**Locating the pressure at which ZnCd2Te3 (I-4m2) reaches the wanted minimum direct gap**

Task for ZnCd2Te3 (I-4m2): tune the pressure until the minimum direct gap hits 1.82 eV, within 0.01 eV. All runs use HSE06@PBE in GPAW 26.7.0. We take structures that were relaxed beforehand with PBEsol, not with the method of these calculations. The only settings we can calculate are 0, 1, 2, 3 and 4 GPa.

The run at 0 GPa gives 1.61 eV.

At the extreme setting tried first, the value is too low, so only one direction is open. The next run takes 2 GPa and returns 1.78 eV.

We continue in the same direction, to 3 GPa, since the last step falls short. Result: 1.85 eV.

No setting meets the target. The neighbouring settings 2 GPa and 3 GPa bracket 1.82 eV, yet both miss the tolerance. 3 GPa comes closest at 1.85 eV, and linear interpolation puts the target near 2.6 GPa.